Of 13 crystals that contain strontium, one is sought whose Young's modulus is 298.6 GPa, within 9.0 GPa. Runs use r2SCAN in the unnamed plane-wave code, one candidate after another.

Each candidate has a known formation energy from earlier calculations. They are as follows.

\begin{tabular}{lrr}
\hline
candidate & structure & formation energy (eV/atom) \\
\hline
Sr2Ti2O5 & P4/mmm & -3.18 \\
SrCaSn2O6 & P4/mmm & -2.39 \\
SrMnTeO6 & P312 & -2.05 \\
Sr2ZnAsP & Cmc2\_1 & -1.14 \\
SrCu2N2 & P2/m & 0.14 \\
SrO2 & I4/mmm & -2.09 \\
BaSrTiSnO6 & I-4 & -2.94 \\
BaSrPCl & P4/mmm & -1.88 \\
BaSrTi2O6 & Fm-3m & -3.42 \\
Sr3MgO4 & P4/mmm & -2.79 \\
BaSrCu2Ge6 & Amm2 & -0.35 \\
BaSrHfSnO6 & P4/nmm & -3.05 \\
SrGeO3 & cubic perovskite & -2.44 \\
\hline
\end{tabular}

Among crystals that contain strontium, a higher formation energy has mostly gone with a lower Young's modulus in earlier results. The search uses this as a guide, within crystals that contain strontium.

For SrCu2N2, the first candidate, the Young's modulus is 126.8 GPa.

Below the target, so the search moves to a lower formation energy. BaSrPCl, with -1.88 eV/atom, gives 60.7 GPa.

The result for BaSrPCl moved away from the target, against the rule of thumb. So formation energy is not all that counts. The search continues. Since the value is too low, BaSrTi2O6 is chosen for its lower formation energy of -3.42 eV/atom. Its result is 297.3 GPa.

The crystal matches the target of 298.6 GPa, so no further crystals need checking.